# A search for band gap among crystals of space group C222

Here we search 9 crystals of space group C222 for a band gap of 3.044 eV, to within 0.100 eV. Each candidate is calculated in turn with LAK, using VASP. Before these calculations, the crystal structures were relaxed with PBEsol. Each candidate's mean atomic mass is already available. Here they are.

```
candidate,mean atomic mass (u)
Al6BiSbAs4,66.0
LaScTa2O8,56.1
HfTi3O8,37.5
Sc2NbVAl4Sb4,69.1
NiAuSn8,120.5
SnC2O6,26.5
Al2SbAs,62.7
AuPdSn4Sb4,126.5
ZrHfGe2Se8,87.2
```

For crystals of space group C222, earlier data suggest the mean atomic mass and the band gap mostly move in opposite directions: a higher mean atomic mass usually means a smaller band gap. This steers the search.

For the first candidate, Al2SbAs, the calculated band gap is 1.733 eV.

Too low, so the next pick has a lower mean atomic mass. That is SnC2O6, at 26.5 u, and it comes out at 2.997 eV.

This is the crystal we were looking for, found after two runs.